Which of 9 films with (11-20) faces that contain selenium has a minimum direct gap of 1.195 eV, to within 0.060 eV? The minimum direct gap is obtained candidate by candidate from PBEsol calculations in VASP.

Values of mean nearest-neighbour distance for the candidates, obtained in earlier calculations, are collected in the table below.

```
candidate          crystal structure    film  mean nearest-neighbour distance (Å)
Cd4HgSe4S(11-20)                 R3m   8.6 Å                                2.559
Be4CdSe2S3(11-20)                R3m   7.2 Å                                2.113
Zn2TeSe(11-20)                  P3m1   8.3 Å                                2.446
NaSbTeSe(11-20)                  R3m   8.4 Å                                2.734
ZnCdSe2(11-20)                  P3m1   8.3 Å                                2.453
Mg3Hg2SeS4(11-20)                R3m   8.2 Å                                2.437
ZnCd3Se2S2(11-20)                R3m  10.3 Å                                2.461
La2SeO2(11-20)                 P-3m1   4.0 Å                                2.362
SnPbSeS(11-20)                  P3m1   6.2 Å                                2.621
```

Among films with (11-20) faces that contain selenium, a larger mean nearest-neighbour distance has in earlier results mostly gone together with a smaller minimum direct gap, and the selection follows this relation.

ZnCdSe2(11-20) is taken first and gives 1.760 eV. Since the result is too high, Cd4HgSe4S(11-20) is chosen next for its larger mean nearest-neighbour distance (2.559 Å). Its calculation yields 1.180 eV. This crystal is therefore the one sought, and the search ends.